At which strain along [110] under uniaxial stress does the density of Rb3K3Au2O2 (P-4m2) reach 4.090 g/cm³, within 0.005 g/cm³? PBE calculations in VASP answer this. Calculations are available only at the following settings: -2.4, -1.2, 0, +1.2 and +2.4 %.

The first run, at 0 %, gives 4.044 g/cm³. It is known that stretching a crystal usually lowers its density. As the value is too low, the search moves to -2.4 % and obtains 4.089 g/cm³. The result meets the target of 4.090 g/cm³ within the tolerance, so no further run is needed. The search took two runs.